Here I looked for the biaxial strain in the (110) plane that gives Ga2HgSe4 (I-4) a minimum direct gap of 0.98 eV, allowing a deviation of 0.01 eV. All runs used PBE+D3(BJ) in VASP. Before these calculations, the structures were relaxed with r2SCAN, which is a different method from the one used for the values here. Since the calculations can only be done at -3, -2, -1 and 0 %, the question really comes down to which of these settings gets closest.

I started at 0 %, which gives 1.00 eV.

Starting at an extreme setting has a useful consequence here: the value was too high, so every remaining candidate lies on the same side. The next run used -1 % and returned 0.97 eV.

This result is within the tolerance, which ends the search.

To hit 0.98 eV exactly, interpolation between the runs suggests a setting near -0.67 %.